## Finding the pressure that gives AlIn3Cu4O8 (P2/m) a chosen mean nearest-neighbour distance

We want the pressure at which AlIn3Cu4O8 (P2/m) has a mean nearest-neighbour distance of 1.8918 Å. A deviation of up to 0.0009 Å is acceptable. The calculations use PBEsol in VASP 6.6.1. Runs are available only at 0, 2, 4 and 6 GPa.

The search starts at 0 GPa, which gives 1.8989 Å.

At this point the value is too high. A known fact helps here: pressure usually brings the atoms closer together. It points the search toward 2 GPa. The value for 2 GPa is 1.8924 Å. This falls within the tolerance. No further runs are needed.